This experiment searches 9 crystals of three elements for a maximum zone-centre phonon frequency without LO shift of 377.2 cm⁻¹, with a tolerance of 7.0 cm⁻¹. The maximum zone-centre phonon frequency without LO shift of each candidate is obtained separately with rSCAN in GPAW 26.7.0.

For each candidate, the mean nearest-neighbour distance is already available from previous calculations, as follows.

```
candidate              mean nearest-neighbour distance (Å)
ZnBeS2 (P3m1)                                       2.1669
CsLiSe (P4/nmm)                                     2.9962
GaAlP2 (P-4m2)                                      2.3679
LiZnAs (half-Heusler)                               2.5580
TiPdGe (half-Heusler)                               2.5598
NaLiS (half-Heusler)                                2.6753
TiNiGe (half-Heusler)                               2.4300
LiZnP (half-Heusler)                                2.4698
LiZnSb (half-Heusler)                               2.7477
```

Earlier work on crystals of three elements shows that a larger mean nearest-neighbour distance is mostly found together with a lower maximum zone-centre phonon frequency without LO shift, and this is used to direct the search.

1. The calculation of GaAlP2, as first candidate, yields 439.1 cm⁻¹.
2. Since the value lies above the target, LiZnAs is chosen for its larger mean nearest-neighbour distance of 2.5580 Å. Its result is 333.2 cm⁻¹.
3. The last two results, taken on a straight line, point to a mean nearest-neighbour distance of about 2.4790 Å. The next candidate is therefore LiZnP (2.4698 Å), giving 378.8 cm⁻¹.

That identifies the crystal in question, and the search stops here.